**Which of the crystals that contain tellurium comes closest to the target minimum direct gap**

We have been working through 13 crystals that contain tellurium to find one with a minimum direct gap of 1.068 eV, within 0.070 eV, by calculating the minimum direct gap of each candidate in turn with PBE+D3(BJ) in GPAW. All calculations start from structures that had previously been relaxed with PBE. We started from the known mean atomic mass of all candidates, given in the table below.

| candidate | mean atomic mass (u) |
|---|---|
| Mg4Te3Se (P3m1) | 70 |
| BiSbTe3 (Cc) | 143 |
| TeO2 (P2_12_12_1) | 53 |
| MgCd7Te5Se3 (Cm) | 105 |
| Zn2CdHgTe4 (Cm) | 119 |
| MgTe2 (Pa-3) | 93 |
| Be2TeSe (P-4m2) | 56 |
| Zn2CdHgTe4 (P-42m) | 119 |
| MgZnCdTe3 (P3m1) | 97 |
| Cu3TeS3Cl (R3m) | 56 |
| ZnCdTe2 (P3m1) | 108 |
| Mg2Pb2TeSe3 (P3m1) | 103 |
| CdTe (wurtzite) | 120 |

For crystals that contain tellurium, previous results indicate that the minimum direct gap tends to be smaller where the mean atomic mass is higher, and the choice of the next candidate followed this trend. The search opened with Be2TeSe, which gave 1.898 eV. That was higher than wanted, so the search continued with MgTe2, which has a higher mean atomic mass at 93 u. Its result was 1.090 eV. The search therefore stopped with this crystal as the one being looked for.